# Screening crystals that contain silicon for a target effective electron mass

Calculations with PBEsol in SIESTA, done for one candidate at a time, are used to find which of 12 crystals that contain silicon has an effective electron mass of 0.22 mₑ, within 0.02 mₑ. Known values of band gap, from earlier calculations, are collected in the table below for all candidates.

| candidate | structure | band gap (eV) |
|---|---|---|
| AgSiBO4 | I-4 | 2.5 |
| ZnCu2SiSe3S | P1 | 1.0 |
| SiGe2SnO8 | P2 | 1.7 |
| Hf3Si3N8 | C2 | 1.7 |
| HfSi3O8 | Cmmm | 3.1 |
| SiGe3Sn2N8 | Cm | 0.8 |
| Si4SnC5 | Imm2 | 0.8 |
| Mg2SiSnN4 | Ama2 | 0.9 |
| ZnCdSiGeO6 | R3 | 2.4 |
| ZrSi5C6 | P31m | 1.2 |
| GaAuSiSe4 | I-4 | 1.1 |
| Si3SnO8 | P2/m | 2.6 |

Earlier results for crystals that contain silicon show that those with a larger band gap mostly also have a larger effective electron mass. This guides the choice of candidates.

1. First comes Hf3Si3N8, whose effective electron mass comes out as 0.62 mₑ.
2. Since the result is too high, the next candidate has a smaller band gap. SiGe3Sn2N8, with 0.8 eV, gives 0.15 mₑ.
3. According to a straight line through the last two results, the target corresponds to a band gap near 0.9 eV. Mg2SiSnN4, whose band gap of 0.9 eV is closest among those left, yields 0.21 mₑ.

With this crystal found, the search is complete after three runs.